We seek, among 11 crystals that contain copper, a crystal whose band gap is 0.8 eV to within 0.1 eV. Each candidate is calculated in turn using HSE06 in VASP.

Values of formation energy for the candidates, known from earlier calculations, are given in the table.

```
candidate             formation energy (eV/atom)
GaCuHg2Te4 (I-4)                         -0.3489
CuAgHgSiTe4 (I-4)                        -0.2192
CuBS2 (I-42d)                            -0.4569
ZnCuAgSnSe4 (P1)                         -0.5030
BeCu2GeTe4 (I-4)                         -0.2828
Sr4Cu4Se2SOF4 (I4mm)                     -2.1860
AlCdCuHgSe4 (I-4)                        -0.6709
Cu2HgSnTe4 (Ama2)                        -0.2631
Al2Cu (I4/mmm)                           -0.0894
TaCuAg2Te4 (P-42m)                       -0.3659
YCuO2 (P6_3/mmc)                         -2.5870
```

For crystals that contain copper, earlier results indicate that the band gap is mostly smaller where the formation energy is higher. The choice of candidates follows this trend.

Start with CuBS2. The result is 2.8 eV. This result is too high. A crystal with a higher formation energy is tried next. That is Al2Cu, with a formation energy of -0.0894 eV/atom. It gives 0.0 eV. Linear estimate from the last two points: a formation energy of about -0.1944 eV/atom. The closest remaining candidate is CuAgHgSiTe4, at -0.2192 eV/atom, which gives 0.7 eV. The search therefore ends with this crystal.